**Searching among crystals of two elements for a prescribed density**

To identify, among 11 crystals of two elements, a crystal with a density of 3.2 g/cm³ to within 0.2 g/cm³, HF calculations in the unnamed plane-wave code are carried out for one candidate after another. For each candidate, the mean atomic mass is available beforehand, as shown below.

```
candidate    structure  mean atomic mass (u)
GaAs       zinc blende                 72.32
BP         zinc blende                 20.89
ZnO          CsCl type                 40.69
AlRu         CsCl type                 64.03
NbTe           WC type                110.25
MnO        zinc blende                 35.47
SiC        zinc blende                 20.05
AlN           wurtzite                 20.49
MgO          rock salt                 20.15
HfN          CsCl type                 96.25
BN         zinc blende                 12.41
```

Among crystals of two elements, a higher mean atomic mass has generally gone together with a higher density in earlier results. The search makes use of this.

The calculation for AlRu, the first candidate, yields 7.9 g/cm³. This is too high, so a crystal with a lower mean atomic mass is taken next: SiC, whose mean atomic mass is 20.05 u. It gives 3.2 g/cm³. This crystal therefore meets the requirement, and the search is complete.